We look for the biaxial strain in the (0001) plane that brings the strain normal to the plane of Ba2N (R-3m) to 0.58 %, to within 0.10 %, calculating with MACE-MPA-0 in MACE 0.3.16. Calculations were possible only at -2.4, -1.2, +1.2 and +2.4 %.

Our first run is at +1.2 %, and it comes out at -0.56 %. The value so far is too low. Since a crystal that is stretched in a plane usually gets thinner across it, the next setting should lie on the side that corrects this, so we try -2.4 %, which gives 1.07 %. A straight line through the last two runs reaches the target at about -1.3 %. The nearest available setting is -1.2 %, which gives 0.54 %. The result is within the tolerance, so the search is complete after three runs in total.